The question now is at which biaxial strain in its plane the minimum direct gap of Bi3Sb3Te6SeS2 (single layer) reaches 0.922 eV, to within 0.007 eV. I answer it with PBE+D3(BJ) calculations in CP2K. Runs are possible at -1.6, -0.8, 0, +0.8 and +1.6 %, and at no other settings.

My first calculation is at 0 %. It gives 0.970 eV. The result lies above the target, and a second run is needed to find the direction. At +1.6 % it comes out at 0.925 eV. This is near enough to 0.922 eV, and the search is finished.